Using biaxial strain in the (001) plane to steer Zn3HgS4 (P-4m2) toward a chosen mean nearest-neighbour distance

We look for the biaxial strain in the (001) plane that brings the mean nearest-neighbour distance of Zn3HgS4 (P-4m2) to 2.3732 Å, within 0.0010 Å, calculating each setting with r2SCAN in the unnamed code. Only the settings -2.4, -1.2, 0, +1.2 and +2.4 % are available, so the search is limited to these values.

Run one is at 0 %. It gives 2.3659 Å. Our value is too low, and stretching a crystal usually moves its atoms apart. The search therefore moves to +1.2 %, where we get 2.3733 Å. This is within the tolerance, so the search ends here.